10 crystals of four elements are candidates. Goal: minimum optical phonon frequency 107.34 cm⁻¹ within 3.00 cm⁻¹. The minimum optical phonon frequency of each is computed in turn with HISS in the unnamed plane-wave code.

Earlier calculations give the following values of bulk modulus for the candidates.

\begin{tabular}{lr}
\hline
candidate & bulk modulus (GPa) \\
\hline
ZrMnIrGe (F-43m) & 220.4 \\
NaZn2AlTe4 (I-42m) & 41.0 \\
Sr2NiCuSb2 (P-6m2) & 56.5 \\
Al2Cu2SeS3 (C2) & 80.3 \\
SiGeSn2O8 (I-4m2) & 246.1 \\
Sr2NiCuAs2 (P-6m2) & 68.8 \\
Zn2AlAgTe4 (I-42m) & 50.3 \\
HfTa2SiC4 (P3m1) & 204.2 \\
Sr2NiCuP2 (P-6m2) & 78.3 \\
Mg2GaAgTe4 (I-42m) & 42.2 \\
\hline
\end{tabular}

The choice relies on earlier results for crystals of four elements: where the bulk modulus is higher, the minimum optical phonon frequency is mostly higher.

The search begins with Sr2NiCuSb2, which gives 62.24 cm⁻¹. The value is too low. HfTa2SiC4, with a higher bulk modulus of 204.2 GPa, comes next and gives 67.84 cm⁻¹. Below target. SiGeSn2O8, whose bulk modulus is higher at 246.1 GPa, gives 108.40 cm⁻¹. This crystal satisfies the search for 107.34 cm⁻¹. Total: three runs.